### Locating a chosen volume per atom within crystals of space group P-6m2

To find which of 10 crystals of space group P-6m2 has a volume per atom of 20.37 Å³ within 0.60 Å³, I calculated the candidates one by one with rVV10 in the unnamed code. For all candidates, the mean atomic mass is known beforehand. The values are listed below.

```
candidate	mean atomic mass (u)
Ga2NCl	47.2
W3MoSe8	106.6
TaMoS4	67.5
ZnPbSe2	107.6
MoBrN	63.3
Al2B2AsN3	24.1
SnSeS	76.6
NbSbTe4	120.8
WMoTe2Se2	115.5
NbFeTe2Se2	93.6
```

Earlier results for crystals of space group P-6m2 show that those with a higher mean atomic mass mostly have a larger volume per atom. I used this to guide the choice of the next candidate.

The first candidate is SnSeS, whose volume per atom comes out as 24.40 Å³. Since the result exceeds the target, the next candidate has a lower mean atomic mass. I took Ga2NCl (47.2 u) and obtained 20.59 Å³. With this result, the crystal meets the target value 20.37 Å³, and no further candidates were needed.